HfV2MoN4 (P2/m): mean nearest-neighbour distance as a function of biaxial strain in the (001) plane

Which biaxial strain in the (001) plane gives HfV2MoN4 (P2/m) a mean nearest-neighbour distance of 2.119 Å? The tolerance is 0.001 Å. Runs with PBE in VASP settle this. The permitted settings are -2.4, -1.6, -0.8 and 0 %. Runs at other settings are not possible.

The first run, at -0.8 %, gives 2.133 Å.

The result up to now is too high. The relevant fact is that stretching a crystal usually moves its atoms apart. This points toward -2.4 %. At -2.4 % the value is 2.119 Å. This is close enough to the target. No further runs are needed.